Suppose we need a longitudinal speed of sound of 5.5 km/s, within 0.1 km/s, and have 8 crystals that contain gallium to choose from. Using GFN1-xTB in tblite, we calculate the longitudinal speed of sound of one candidate after another.

The table below lists the mean nearest-neighbour distance of every candidate, taken from earlier calculations.

\begin{tabular}{lrr}
\hline
candidate & structure & mean nearest-neighbour distance (Å) \\
\hline
AlGa3SbP3 & Pmm2 & 2.441 \\
Al3Ga4As7 & C2 & 2.440 \\
Ga2AsP & P3m1 & 2.455 \\
Al2GaIn4P7 & R3m & 2.474 \\
AlGaInP3 & Cm & 2.411 \\
AlGa3SbAs3 & R3m & 2.476 \\
AlGa3In2P6 & P3m1 & 2.439 \\
AlGa3In2P6 & Cm & 2.486 \\
\hline
\end{tabular}

Among crystals that contain gallium, a larger mean nearest-neighbour distance mostly goes with a lower longitudinal speed of sound, according to earlier results. This helps us choose. We start with Al3Ga4As7. Its longitudinal speed of sound comes out as 4.7 km/s. The result is below the target, so we move to a smaller mean nearest-neighbour distance. The crystal AlGaInP3, at 2.411 Å, gives 5.7 km/s. To come down, we choose AlGa3In2P6 (P3m1), whose mean nearest-neighbour distance is larger, at 2.439 Å. Its result is 5.5 km/s. This is the crystal we were looking for.